For PdPtSi2 (Pmn2_1), the pressure is sought at which the lattice parameter b amounts to 5.6003 Å, with a tolerance of 0.0060 Å. Calculations with PBE in VASP serve to find it. The settings open to calculation are restricted to 0, 3, 6 and 12 GPa.

A value of 5.6349 Å results from the first run, at 0 GPa. The value obtained so far is too high. Since pressure usually shortens the lattice parameters, the next run is made at 3 GPa, which gives 5.6025 Å. The tolerance is thereby met, and no further runs are needed.